Which of the 12 crystals of space group P-3m1 that contain sulfur has a bulk modulus of 45 GPa? A result within 1 GPa is accepted, and the bulk modulus is obtained for each candidate separately from MACE-MPA-0+D3(BJ) calculations in MACE 0.3.16. The following values of the volume per atom are available from earlier calculations.

| candidate | volume per atom (Å³) |
|---|---|
| Zr3Hf4TiS16 | 21.515 |
| TiSn4S10 | 21.465 |
| Hf2Se3S | 23.345 |
| Mg2In2Te2S3 | 25.844 |
| In4SeS3 | 27.964 |
| Mg2Al2Te2S3 | 23.789 |
| Mg2Ga2Te2S3 | 23.752 |
| ZrPtS4 | 19.920 |
| Zr2SeS3 | 22.782 |
| WSeS | 18.946 |
| MoSeS | 19.021 |
| ZrTi2S6 | 20.073 |

Earlier results for crystals of space group P-3m1 that contain sulfur show a tendency for a larger volume per atom to go with a lower bulk modulus, and this tendency guides the search. The first candidate is Hf2Se3S, and its bulk modulus is found to be 38 GPa. A value below the target calls for a crystal with a smaller volume per atom. The choice falls on TiSn4S10 (21.465 Å³), which yields 45 GPa. This result is within the tolerance of the target, so the search among the crystals is complete.